At which biaxial strain in the (001) plane does ZrCoN2Cl (F222) reach a maximum atomic spin moment of 1.73 μB, to within 0.01 μB? This is settled by PBEsol calculations run in the unnamed code. Runs can be done at 0, +1.2, +2.4 and +3.6 % only.

A first run is made at 0 % and gives 1.65 μB. Undershoot on run one, taken at the limit of the settings. Moving inward to +1.2 %, the value is 1.69 μB. Drawing a straight line through the two latest results puts the target at about +2.4 %, so +2.4 % is used as the nearest available setting. Result: 1.73 μB. That is within tolerance, so the search stops here.